Finding the biaxial strain in the (010) plane that gives CaCdPtSn (Amm2) a chosen density

The question is which biaxial strain in the (010) plane brings the density of CaCdPtSn (Amm2) to 9.00 g/cm³, within 0.03 g/cm³. Calculations with PBEsol in VASP answer it. The set of possible settings is limited to -3, -1.5, 0, +1.5 and +3 %.

The search starts at 0 %. The result is 8.83 g/cm³. The value so far is too low. It is known that stretching a crystal usually lowers its density. This points to −3 %. The run there gave 9.14 g/cm³.

Fitting a straight line to the last two points puts the target at about −1.6 %. The run at −1.5 %, the nearest option, gives 8.99 g/cm³. The value falls inside the tolerance. The search took three runs in all.